**Searching among crystals of three elements for a given transverse speed of sound**

We look among 11 crystals of three elements for one with a transverse speed of sound of 1.7 km/s, within 0.1 km/s. The candidates are calculated one after the other with SevenNet-l3i5, using SevenNet.

As a guide, the table below shows the mean atomic mass of each candidate, known beforehand.

\begin{tabular}{lrr}
\hline
candidate & structure & mean atomic mass (u) \\
\hline
TaNbC2 & Pmma & 74.5 \\
CuBiO3 & R-3c & 64.1 \\
HfTiN2 & P4/mmm & 63.6 \\
Zr2HfN3 & C2/c & 67.2 \\
Ta2Al3Co & R-3m & 83.6 \\
CaSnPb2 & P4/mmm & 143.3 \\
HfZnO3 & R3c & 58.4 \\
Mg4Ga2O7 & P6\_3/mmc & 26.8 \\
Pt4Se3S & Pm-3m & 131.2 \\
ZrGeO4 & Cmmm & 38.0 \\
AlBN2 & R3m & 16.5 \\
\hline
\end{tabular}

The choice is guided by earlier results for crystals of three elements, in which those with a higher mean atomic mass mostly have a lower transverse speed of sound. The first candidate is HfTiN2, whose transverse speed of sound comes out as 3.7 km/s. As the result lies above the target, the next choice is Pt4Se3S, with a higher mean atomic mass of 131.2 u. It gives 1.7 km/s. This is the crystal that was sought, so the search stops after two runs.